# Screening crystals of two elements for a target volume per atom

The aim is to find which of 9 crystals of two elements has a volume per atom of 18.38 Å³, within 0.50 Å³. The volume per atom is calculated for one candidate at a time with r2SCAN in the unnamed code.

The mean atomic mass is already known for every candidate and is listed below.

| candidate | mean atomic mass (u) |
|---|---|
| WB3 (Fm-3m) | 54.07 |
| LaC (WC type) | 75.46 |
| PbO (P6_3/mmc) | 111.60 |
| MgO (Ibam) | 20.15 |
| NaF (zinc blende) | 20.99 |
| LuPd3 (Cu3Au type) | 123.56 |
| NiGe (zinc blende) | 65.66 |
| Nb2H3 (P-3m1) | 37.77 |
| MgI2 (fluorite) | 92.70 |

For crystals of two elements, earlier results link a higher mean atomic mass with a larger volume per atom in most cases. Candidates are picked on that basis.

The search starts with Nb2H3, which gives 8.75 Å³. Below target. Next is LaC, chosen for its higher mean atomic mass (75.46 u), with the result 19.68 Å³. Joining the two most recent results by a straight line indicates a mean atomic mass of about 70.98 u. Among those left, NiGe (65.66 u) lies nearest and gives 18.26 Å³. This crystal is the one that was looked for, and the search ends here.